Which crystal has a Young's modulus of 185 GPa, within 20 GPa? There are 13 crystals that contain tungsten to choose from. We calculate the Young's modulus for one at a time, with MACE-MPA-0 in MACE.

The table lists the volume per atom for each candidate. These values come from earlier calculations.

| candidate | structure | volume per atom (Å³) |
|---|---|---|
| WO3 | P4/nmm | 14.5 |
| FeCoNiW | Cmme | 11.8 |
| W2Mo2Si5Ge3 | Pm | 14.2 |
| VW4C5 | P-6m2 | 10.1 |
| WMoSbAsP2 | Cm | 17.1 |
| Co2WMo | Cmmm | 13.0 |
| VW2Si6 | Immm | 13.3 |
| WMo3C4 | Imm2 | 10.3 |
| MgWH2O5 | P-1 | 12.5 |
| Hf3WO8 | C2/m | 12.7 |
| WMo2N3 | C2/m | 9.9 |
| W6C5 | C2/m | 11.2 |
| WMoSiC | P3m1 | 12.5 |

What do earlier results tell us? For crystals that contain tungsten, the Young's modulus is mostly lower when the volume per atom is larger. We pick candidates with this in mind.

The search begins with VW2Si6, which gives 413 GPa. Too high. We move to a larger volume per atom and choose WO3 (14.5 Å³). This gives 240 GPa. The value exceeds the target. Next is WMoSbAsP2, with a larger volume per atom, namely 17.1 Å³. The calculation gives 184 GPa. This is the crystal sought. We found it after three runs.